Here, 8 crystals that contain aluminium are candidates, and the task is to find one whose volume per atom is 30.78 Å³, within 0.50 Å³. Volume per atom is calculated for each in turn with LDA in CP2K 2026.2. Each candidate's mean atomic mass is known beforehand and shown in the table below.

| candidate | structure | mean atomic mass (u) |
|---|---|---|
| AlCu | Pmmn | 45.26 |
| AlGaIn2Sb4 | Pmm2 | 101.67 |
| AlGa2In2AsP4 | Cm | 59.49 |
| MnAl | P4/mmm | 40.96 |
| AlBSb2 | P3m1 | 70.33 |
| Al3Ga2P5 | C2 | 37.53 |
| AlGa2B3P3N3 | P-62m | 27.82 |
| Al4GaSb3P2 | R3m | 60.49 |

Among crystals that contain aluminium, a higher mean atomic mass has mostly gone with a larger volume per atom in earlier results. The search uses this as a guide.

First, Al4GaSb3P2 is calculated, giving 24.73 Å³.

Too low. Next comes AlBSb2, whose mean atomic mass is higher at 70.33 u, and it gives 22.67 Å³.

The result for AlBSb2 moved away from the target, against the rule of thumb, so mean atomic mass is not all that counts. The search goes on. Since the result is too low, AlGaIn2Sb4 is chosen for its higher mean atomic mass (101.67 u). It gives 30.79 Å³.

The search is complete, since this crystal's result is within the tolerance.